Task: find the share of Lu replaced by Sc at which the density of Lu8Te (P-62m) reaches 6.43 g/cm³, within 0.30 g/cm³. Calculations use r2SCAN in the unnamed code. The calculations cover 0, 37.5, 62.5, 87.5 and 100 %. No other settings are available.

At 0 %, the first calculation gives 9.91 g/cm³. The first run used a setting at the end of the range. Its result was too high. Only settings on one side remain. The next run uses 62.5 %. It gives 6.25 g/cm³. The result is close enough to 6.43 g/cm³. The search ends here, after two runs.